# Finding a crystal with a given ionisation energy among films with (100) faces

Which of 10 films with (100) faces has an ionisation energy of 4.74 eV, within 0.08 eV? We calculated the ionisation energy with HSE06 in VASP 6.6.1, one candidate at a time. The structures used here had been relaxed with LDA. The candidates and their band gap, taken from earlier calculations, are given below.

| candidate | crystal structure | film | band gap (eV) |
|---|---|---|---|
| SiSn(100) | Pmma | 16.6 Å, H-capped | 1.2 |
| Pb5SeS4(100) | I4/mmm | 8.3 Å | 1.6 |
| TiO2(100) | C2/m | 17.3 Å | 4.4 |
| Ga2S3(100) | Imm2 | 3.6 Å | 3.8 |
| ScIn3Te2S2(100) | – | 8 Å, S at the surface | 1.3 |
| BaBiClO2(100) | Cmcm | 11.6 Å | 3.1 |
| Hf3Ti2O10(100) | – | 9 Å, Ti at the surface | 3.1 |
| Hf3Sn2O10(100) | – | 9 Å, Sn at the surface | 1.9 |
| SiGe2(100) | Pmn2_1 | 7.8 Å, H-capped | 1.9 |
| ScIn3Te2Se2(100) | – | 8 Å, Se at the surface | 1.2 |

Among films with (100) faces, a larger band gap mostly goes with a higher ionisation energy, according to earlier results. This trend guided the search.

The first calculation, for Pb5SeS4(100), gives 4.85 eV. To lower the result, we chose ScIn3Te2S2(100), whose band gap is smaller (1.3 eV). This gives 5.90 eV. For ScIn3Te2S2(100), the value went the wrong way. The band gap alone does not decide the result. To lower the result, we chose SiSn(100), whose band gap is smaller (1.2 eV). This gives 4.75 eV. The result is within the tolerance, so the search ends with this crystal after three runs.